### Finding the strain along [1-100] under uniaxial stress that gives Zn5Te3S2 (R3m) the wanted band gap

Goal: a band gap of 0.26 eV for Zn5Te3S2 (R3m), within 0.01 eV, by tuning the strain along [1-100] under uniaxial stress. Calculations: PBEsol in the unnamed code. The settings open to me are -2.25, -1.5, -0.75 and 0 %, and nothing else.

First setting tried: 0 %. Result: 0.30 eV.

My starting point was already at the end of the range, and the result there was too high. That leaves only one direction to go, so the next run was -0.75 %, which gave 0.26 eV.

Close enough to 0.26 eV. Search done.